**Finding the biaxial strain in the (001) plane that gives HfW2GeO10 (Pmm2) a chosen volume per atom**

This search asks which biaxial strain in the (001) plane gives HfW2GeO10 (Pmm2) a volume per atom of 13.10 Å³, with a tolerance of 0.03 Å³. The answer comes from a series of calculations with SevenNet-l3i5 in SevenNet. Only -3, -2, -1 and 0 % are available as settings for the runs, and any answer must be chosen from among them.

The first run is made at -3 % and gives a value of 12.57 Å³.

Because the current value is too low, we need to push it the other way. Here a basic physical fact helps: stretching a crystal usually gives it more volume. Following it, we choose -1 % and obtain 12.92 Å³.

Using a straight line through the last two points, we estimate that the target lies at about 0.0 %. The run at 0 %, the nearest available setting, yields 13.10 Å³.

The result lies within the tolerance, which means the search is finished. Reaching 13.10 Å³ took three runs.